**Search among crystals that contain selenium for a target minimum direct gap**

Among 16 crystals that contain selenium, we looked for a minimum direct gap of 0.98 eV to within 0.06 eV, calculating one candidate at a time with r2SCAN+D4 in the unnamed plane-wave code.

The mean nearest-neighbour distance of each candidate was already known from earlier calculations and is listed below.

| candidate | structure | mean nearest-neighbour distance (Å) |
|---|---|---|
| In2SeS | P-6m2 | 2.584 |
| Zn3Cd2SeS4 | I-4m2 | 2.408 |
| GaSe | P6_3/mmc | 2.444 |
| Cd4SeS3 | P3m1 | 2.549 |
| MgCd5Te4Se2 | P3m1 | 2.736 |
| Zn2GaAgSe4 | I-42m | 2.445 |
| GaCuSe2 | I-42d | 2.403 |
| LiAlSe2 | I-42d | 2.427 |
| Cd2SeS | I-42d | 2.566 |
| Zn4SeS3 | P3m1 | 2.338 |
| CdSe | P6_3mc | 2.646 |
| AlSe | Pnnm | 2.426 |
| InSe | C2/m | 2.680 |
| Al2TeSe | P-6m2 | 2.547 |
| BiSbSe3 | Pnma | 2.704 |
| InAgSe2 | I-42d | 2.611 |

For crystals that contain selenium, earlier results indicated that the minimum direct gap is mostly smaller where the mean nearest-neighbour distance is larger. The choice was guided by this. First calculated was Cd4SeS3, with a minimum direct gap of 1.21 eV. Too high. The next candidate, In2SeS, had a larger mean nearest-neighbour distance of 2.584 Å and came out at 0.99 eV. That matched the target of 0.98 eV, and no further crystals were checked.